**Identification of a crystal with a specified minimum direct gap among crystals of four elements**

One of 12 crystals of four elements with a minimum direct gap of 1.22 eV, within a tolerance of 0.10 eV, is sought. The candidates are calculated in turn with PBEsol+D3(BJ), using VASP 6.6.1. All calculations were performed on structures that had been relaxed with PBEsol beforehand.

The candidates are listed below together with their mean atomic mass, which is already known.

| candidate | mean atomic mass (u) |
|---|---|
| Na2Li2TeSe (R3m) | 44.41 |
| AlGaInP3 (P3m1) | 50.74 |
| Cs2SnPbBr6 (P4/m) | 107.12 |
| Cs2SnPbI6 (P4/m) | 135.31 |
| Ca3BiPO8 (R3m) | 37.55 |
| CsHSO4 (P2_1/c) | 32.85 |
| Ca3AsPO8 (R3m) | 27.24 |
| Al3InSb3As (R3m) | 79.50 |
| CsKGe2Cl6 (P4/mmm) | 53.00 |
| AgBi2S3Cl (P2_1/m) | 93.92 |
| Na2In2GeS6 (Cc) | 49.15 |
| Ca3SbPO8 (R3m) | 30.84 |

For crystals of four elements, a higher mean atomic mass has mostly been found to go with a smaller minimum direct gap in earlier results, and the choice of the next candidate is guided accordingly.

The search begins with CsHSO4, and its minimum direct gap is found to be 5.63 eV. The value is too high. The next candidate is therefore Cs2SnPbI6, whose mean atomic mass is higher, at 135.31 u, and for which 0.74 eV is obtained. A crystal with a lower mean atomic mass is needed because the last value is too low. The choice falls on AgBi2S3Cl (mean atomic mass 93.92 u), which gives 1.18 eV. The target of 1.22 eV is met within the tolerance, and the search among the crystals ends here.